**A target electron affinity among films with (100) faces**

Our target is an electron affinity of 3.1 eV, within 0.1 eV, among 10 films with (100) faces. The electron affinity is calculated one crystal at a time with vdW-DF-C09 in SIESTA. The structures used here had already been relaxed with PBE.

Earlier calculations give us the band gap of every candidate, listed below.

```json
[
  {"candidate": "ZrHfO4(100)", "crystal structure": "I-4m2", "film": "4.0 Å", "band gap (eV)": 4.4},
  {"candidate": "BaSrHf2O6(100)", "crystal structure": "I-42m", "film": "8.8 Å", "band gap (eV)": 3.5},
  {"candidate": "Cs2S3(100)", "crystal structure": "Cmc2_1", "film": "7.8 Å", "band gap (eV)": 1.8},
  {"candidate": "CdSn2O3(100)", "crystal structure": "C2/m", "film": "13.7 Å", "band gap (eV)": 1.2},
  {"candidate": "ScInO3(100)", "crystal structure": "C2/m", "film": "5.8 Å", "band gap (eV)": 1.8},
  {"candidate": "BaFe2P2O8(100)", "crystal structure": "P-1", "film": "8.1 Å", "band gap (eV)": 0.3},
  {"candidate": "AlGa2As3(100)", "crystal structure": "Imm2", "film": "10.2 Å", "band gap (eV)": 0.9},
  {"candidate": "Sc3Al2N5(100)", "crystal structure": "C2/m", "film": "13.9 Å", "band gap (eV)": 0.9},
  {"candidate": "Sr2ZrTiO6(100)", "crystal structure": "I4/m", "film": "11.4 Å", "band gap (eV)": 2.9},
  {"candidate": "TiWO5(100)", "crystal structure": "Pmn2_1", "film": "5.7 Å", "band gap (eV)": 1.8}
]
```

The choice is guided by earlier results for films with (100) faces, in which those with a larger band gap mostly have a smaller electron affinity.

The first candidate, Sc3Al2N5(100), comes out at 3.6 eV. Since the result is above the target, we pick ScInO3(100), with a larger band gap of 1.8 eV. Result: 4.2 eV. ScInO3(100) does not follow the rule of thumb, as its result lies further from the target. So the band gap alone does not settle it, and we continue. Since the result is above the target, we pick BaSrHf2O6(100), with a larger band gap of 3.5 eV. Result: 2.1 eV. By a linear estimate, the target should sit at a band gap near 2.7 eV. So we try Sr2ZrTiO6(100), whose band gap of 2.9 eV is closest, and obtain 3.0 eV. So this is the crystal we wanted, and the search ends here.